At which biaxial strain in the (0001) plane does the density of MoSnSe4 (P-6m2) reach 6.33 g/cm³, within 0.01 g/cm³? I answer this question with calculations using rev-vdW-DF2 in Quantum ESPRESSO. Calculations are available only at the following settings: 0, +0.75, +1.5 and +2.25 %.

A first calculation at 0 % yields 6.37 g/cm³. The value so far is too high. Since stretching a crystal usually lowers its density, I move to +1.5 %, which gives 6.30 g/cm³.

A linear estimate from the last two results places the target near +0.86 %. I therefore ran at +0.75 %, the closest setting available, which gives 6.33 g/cm³. That is close enough to 6.33 g/cm³, and the search is complete.